Which biaxial strain in the (001) plane brings the mean nearest-neighbour distance of Ti8Al4CN3 (P2/m) to 2.2641 Å? We accept anything within 0.0020 Å. To find out, we run PET-OMAD-S in UPET. The catch is that runs exist for 0, +1, +2 and +3 % and for nothing in between.

The first run is at 0 %. It gives 2.2525 Å. Right now we are too low. From physics, stretching a crystal usually moves its atoms apart. So the next run should use +1 %. That run gives 2.2601 Å.

The value improved but has not reached the target. So we continue to +2 %, which gives 2.2679 Å. The target 2.2641 Å lies between the results for +1 % and +2 %. These two are neighbours among the settings. Neither result is within the tolerance. The closest is +2 %, with 2.2679 Å. A straight line between the two results reaches the target at about +1.5 %.